The question addressed here is at which share of In replaced by Y the density of Ga3InN4 (Pm) comes to 5.82 g/cm³ within 0.05 g/cm³. Calculations with r2SCAN in the unnamed plane-wave code provide the answer. Calculations are available only at the settings 0, 33.3, 66.7 and 100 %.

Starting at 66.7 %, the calculation returns 5.92 g/cm³.
This value is too high, and a single run does not show which direction to take, so a second run is made at 0 %. It gives 6.38 g/cm³.
The last step moved in the wrong direction, so the next run is made on the other side, at 100 %. It gives 5.69 g/cm³.
No setting in the available range achieves the target of 5.82 g/cm³ within the tolerance. The results for 66.7 % and 100 %, which are neighbours, lie on either side of it. The nearer of the two is 66.7 %, at 5.92 g/cm³, and a straight line through both results crosses the target at approximately 81 %.